**Locating a chosen Fermi velocity within crystals with the Heusler structure**

I looked for a crystal among 11 crystals with the Heusler structure with a Fermi velocity of 2.1 ×10⁵ m/s, within 0.2 ×10⁵ m/s, calculating the Fermi velocity for one candidate at a time with revPBE in FLEUR. I took the geometries from a prior relaxation with PBEsol.

The mean atomic mass of each candidate is already known and is listed in the following table.

| candidate | mean atomic mass (u) |
|---|---|
| LiLuCu2 | 77 |
| MnCo2Sb | 74 |
| TiZn2Pd | 71 |
| Fe2CoNi | 57 |
| NbWMo2 | 117 |
| LaMgAg2 | 95 |
| TaNbMo2 | 116 |
| Al2RhOs | 87 |
| MnGaCo2 | 61 |
| FeCo2Ge | 62 |
| BeOs2Si | 104 |

For crystals with the Heusler structure, earlier calculations show that the Fermi velocity mostly rises with the mean atomic mass: a higher mean atomic mass usually comes with a higher Fermi velocity. This guided my choice.

Starting with TiZn2Pd, I obtain 3.1 ×10⁵ m/s.

The value is above the target. Moving to a lower mean atomic mass, I calculated FeCo2Ge, whose mean atomic mass is 62 u, and found 2.9 ×10⁵ m/s.

Because this is too high, I picked Fe2CoNi next, with a lower mean atomic mass (57 u). The calculation yields 2.1 ×10⁵ m/s.

The search therefore ends here, with this crystal as the one sought.